This section looks for the biaxial strain in the (0001) plane that gives Ga2In5As6P (R3m) a volume per atom of 27.444 Å³, within 0.050 Å³. All runs use SevenNet-0 in SevenNet. Calculations are available only at -1.5, -0.75, 0, +0.75 and +1.5 %.

The first run is at +1.5 %. It gives 27.936 Å³.

A result that is too high calls for a change of setting. The change is chosen because stretching a crystal usually gives it more volume. 0 % is taken next. It yields 27.440 Å³. This value is close enough to the target. The search is complete.